Using WC in FLEUR, we calculate the minimum direct gap of 9 crystals of three elements one at a time until one reaches 0.497 eV, within 0.100 eV. All structures had been relaxed with PBEsol before the properties were calculated with a different method. The mean atomic mass is already known for every candidate and is listed below:

| candidate | structure | mean atomic mass (u) |
|---|---|---|
| CsInO2 | P6_3/mmc | 70 |
| AlAgS2 | I-42d | 50 |
| HfGe5N8 | R-3m | 47 |
| CsGeBr3 | R3m | 89 |
| SrHfO3 | I4/mcm | 63 |
| Y5InN6 | C2/m | 54 |
| ScAlN2 | R3m | 25 |
| Mg2SiO4 | spinel | 20 |
| TiZnO3 | R-3 | 32 |

Since earlier results for crystals of three elements show that a higher mean atomic mass mostly comes with a smaller minimum direct gap, we choose the next candidate with this in mind.

Mg2SiO4 is calculated first, and its minimum direct gap is 4.955 eV. Since the result is above the target, we turn to a crystal with a higher mean atomic mass, namely CsGeBr3 (89 u). It gives 0.493 eV. The search is thus finished after two runs, since this crystal is the one we set out to find.